### Which of the crystals of space group Amm2 that contain phosphorus reaches the wanted volume per atom

The aim here is to find which of 15 crystals of space group Amm2 that contain phosphorus has a volume per atom of 31.583 Å³ within 0.700 Å³, calculating the volume per atom with vdW-DF-cx in SIESTA 5.4.2 for one candidate at a time. The mean atomic mass, already known for each candidate, is listed in the following table.

```
candidate   mean atomic mass (u)
Ga3InAsP3                     61
Li4Si2PN3                     16
Ga4AsP3                       56
HfPN3                         50
In4Sb3P                      107
Li4PC2N3                      12
Li4SiPCN3                     14
GaIn3Sb3P                    101
TiPN3                         24
Ga2In2Sb3P                    96
Ga2In2SbP3                    73
Ga4Sb3P                       84
Ga2In2AsP3                    67
In4AsP3                       78
Al2In2SbP3                    62
```

Among crystals of space group Amm2 that contain phosphorus, a higher mean atomic mass has mostly gone along with a larger volume per atom in earlier results, which served as a guide in this search. For Li4SiPCN3, the first candidate, the calculated volume per atom is 16.936 Å³. The value is too low, which points to a crystal with a higher mean atomic mass, and Ga4Sb3P, whose mean atomic mass is 84 u, yields 27.338 Å³. Since the result lies below the target, the next candidate has a higher mean atomic mass. It is GaIn3Sb3P, at 101 u, and it gives 31.725 Å³. The value is close enough to 31.583 Å³ to identify this crystal as the one sought, after three runs.